I want to find which of 10 point defects in crystals that contain aluminium has a substitution energy of 0.417 eV, within 0.100 eV. I calculate the substitution energy one candidate at a time with r2SCAN in VASP.

Below is the change in volume per atom of each candidate, taken from earlier calculations.

| candidate | crystal structure | defect | change in volume (%) |
|---|---|---|---|
| Al5GaN6 | P31m | O-doped, cell of 36 atoms | 1.017 |
| Al5Co2 | P6_3/mmc | Si-doped, cell of 28 atoms | -0.430 |
| Al2Ru | I4/mmm | Ge-doped, cell of 48 atoms | 0.080 |
| Al2SbAs | R3m | Sn-doped, cell of 28 atoms | -0.064 |
| AlGa2In2Sb5 | Imm2 | Pb-doped, cell of 30 atoms | 2.737 |
| AlIn2Sb2As | P3m1 | S-doped, cell of 24 atoms | -1.716 |
| Sc3AlN4 | I4/mmm | Pb-doped, cell of 32 atoms | 4.053 |
| AlCdAsSe | R3m | Hg-doped, cell of 28 atoms | 1.743 |
| TiTaAl6 | Cmmm | Sn-doped, cell of 32 atoms | 1.441 |
| GaAlAs2 | P-4m2 | Cd-doped, cell of 32 atoms | 1.194 |

For point defects in crystals that contain aluminium, earlier results suggest that the substitution energy is mostly higher when the change in volume per atom is larger. I pick the next candidate with this in mind.

Starting with Hg-doped AlCdAsSe, I obtain a substitution energy of 2.443 eV. That is too high, so I take a crystal with a smaller change in volume per atom: Si-doped Al5Co2, with -0.430 %. It gives 0.472 eV. So this is the one, found after two runs.